At which biaxial strain in the (11-20) plane does the mean nearest-neighbour distance of GaInAsP (P3m1) come to 2.4237 Å, within 0.0009 Å? Calculations with PBEsol in VASP 6.6.1 answer this. Runs are available only at the following settings: -0.5, 0, +0.5 and +1 %.

A first calculation at 0 % returns 2.4304 Å. The current value is too high. Since stretching a crystal usually moves its atoms apart, the next run uses -0.5 %. It gives 2.4234 Å. The target of 2.4237 Å is met within tolerance, and the search stops here.